# Finding the strain along [100] under uniaxial stress at which Al2Ga3P5 (Cm) reaches a target volume per atom

To find the strain along [100] under uniaxial stress that gives Al2Ga3P5 (Cm) a volume per atom of 20.822 Å³ (within 0.020 Å³), I ran a series of SevenNet-0 calculations in SevenNet. Only the following settings can be run: -3, -2, -1 and 0 %.

The first calculation is at 0 % and yields 20.875 Å³.

The value so far is too high. Since stretching a crystal usually gives it more volume, the next setting to try is −1 %, which gives 20.792 Å³. Between the neighbouring settings −1 % and 0 % the result passes through 20.822 Å³, but neither run lands within tolerance, so no setting qualifies. The nearest is −1 %, giving 20.792 Å³. A linear estimate between the two places the target near −0.6 %.